The question addressed here is which pressure gives TaNbS5 (Amm2) a volume per atom of 24.23 Å³, to within 0.09 Å³. Runs are carried out with PBE in GPAW. The set of permitted settings is limited to 0, 1.5, 3 and 6 GPa, and any run must use one of these.

The first run, at 0 GPa, gives 24.73 Å³. The value so far is too high. Since pressure lowers the volume per atom, the next setting lies on the side this indicates, and 1.5 GPa gives 24.22 Å³. The target is reached to within tolerance, and the search ends.